Selecting from crystals of space group Amm2 by formation energy

We seek, among 11 crystals of space group Amm2, one with a formation energy of -2.765 eV/atom (tolerance 0.060 eV/atom). Candidates are calculated one by one with PBEsol in VASP. Earlier calculations give the mean nearest-neighbour distance of each candidate, listed below.

| candidate | mean nearest-neighbour distance (Å) |
|---|---|
| RbKTa2O6 | 2.159 |
| Mn3Pt2Re3 | 2.504 |
| In3Ag7Au2 | 2.868 |
| TaWSi3Ge | 2.649 |
| TiTaN2 | 2.168 |
| HgSn3Te3Se | 2.876 |
| PdIr5SiGe2 | 2.428 |
| ZrHf3N2 | 2.217 |
| Ag2Bi2TeSCl4 | 2.666 |
| In4Ag3 | 2.897 |
| GaAl3As4 | 2.457 |

For crystals of space group Amm2, earlier results show the formation energy is mostly higher where the mean nearest-neighbour distance is larger. That points the way.

Candidate 1 is Mn3Pt2Re3, with a formation energy of -0.183 eV/atom. Since the value exceeds the target, we choose a smaller mean nearest-neighbour distance: RbKTa2O6 (2.159 Å), which gives -2.723 eV/atom. The result agrees with the target of -2.765 eV/atom within the tolerance, so this is the crystal sought.